**Which thickness of a film with (110) faces gives GaAs (zinc blende) the electron affinity I wanted**

I wanted to find the thickness of a film with (110) faces at which GaAs (zinc blende) has an electron affinity of 3.990 eV, give or take 0.020 eV, and used RPBE in VASP 6.6.1 to get there. The crystal structures come from a prior PBEsol relaxation. For this I'm restricted to runs at 6, 10.1, 14.1 and 18.1 Å.

First I tried 10.1 Å. That gives 4.021 eV. That is too high, and one run doesn't tell me which way to go, so I made a second run at 6 Å. It gives 4.631 eV.

The change moved away from the target, so the next run was at 14.1 Å, in the other direction, which gives 3.979 eV. Since this is within the tolerance, I ended the search here.